Search for the strain along [0001] under uniaxial stress that brings the mean nearest-neighbour distance of SiGe3 (P-6m2) to 2.4246 Å, within 0.0010 Å. The values are calculated with r2SCAN in VASP. Runs can be made only at -2, -1, 0, +1 and +2 %. Settings in between cannot be run.

At 0 %, the first run gives 2.4118 Å. Because stretching a crystal usually moves its atoms apart and the current value is too low, the next setting to try is +2 %. This yields 2.4241 Å. The tolerance is met. The search stops here.